# A target formation energy: choosing among crystals of three elements

Here the search runs over crystals, not settings: 11 crystals of three elements, each calculated in turn with PBE+D3(BJ) in GPAW 26.7.0, until one has a formation energy of -0.319 eV/atom within 0.060 eV/atom. We start from the mean nearest-neighbour distance values of the candidates, which come from earlier calculations:

```
candidate  structure  mean nearest-neighbour distance (Å)
NbWO4             Cm                               2.0336
Fe4Te3Se        P4mm                               2.4954
WMoO4          P-6m2                               2.0385
Mo3SeS5           Cm                               2.4122
Zr2Hf3S10       C2/m                               2.5438
CuSbS2          Pnma                               2.3312
Mo4Te7Se          Pm                               2.6773
Sn2Se3S           Cm                               2.6616
Nb2SeS3         P3m1                               2.4843
MoTeSe         P-6m2                               2.6211
MoAsF            R3m                               2.3056
```

Earlier results show a rule for crystals of three elements: if the mean nearest-neighbour distance is larger, the formation energy is mostly higher too. The choice follows this rule.

The first candidate is Sn2Se3S, with a formation energy of -0.414 eV/atom. That is too low, so the next crystal should have a larger mean nearest-neighbour distance: Mo4Te7Se, with 2.6773 Å. It gives -0.285 eV/atom. This crystal meets the target within the tolerance, and the search ends after two runs.